### Search among crystals that contain tin for a specified volume per atom

For 12 crystals that contain tin, the volume per atom is computed one by one with PET-MAD-S 1.6 using UPET, until a value of 11.81 Å³ within 0.60 Å³ is found. The candidates are listed below together with their known mean atomic mass.

| candidate | mean atomic mass (u) |
|---|---|
| Mg2PtSn (P6_3/mmc) | 91 |
| Ge7Sn3 (Cm) | 86 |
| Zr3SnO8 (I-42m) | 43 |
| Si5Sn6C (P3m1) | 72 |
| CdSnAsP (I2_12_12_1) | 84 |
| HfTiSn2O6 (Amm2) | 56 |
| Cd3Pt2Sn (R3m) | 141 |
| GeSnS2 (P4/mmm) | 64 |
| Ge2SnC3 (Cc) | 50 |
| HfW2SnS8 (C2/m) | 77 |
| SiSn (Pmma) | 73 |
| SiSnPb (P3m1) | 118 |

The choice is guided by earlier results for crystals that contain tin, in which the volume per atom is mostly larger where the mean atomic mass is higher. The first candidate is SiSnPb, and its volume per atom comes out as 31.56 Å³. Too high a value calls for a lower mean atomic mass, and Zr3SnO8, with 43 u, is calculated next, yielding 11.40 Å³. This is the crystal that was sought, and the search ends after two runs.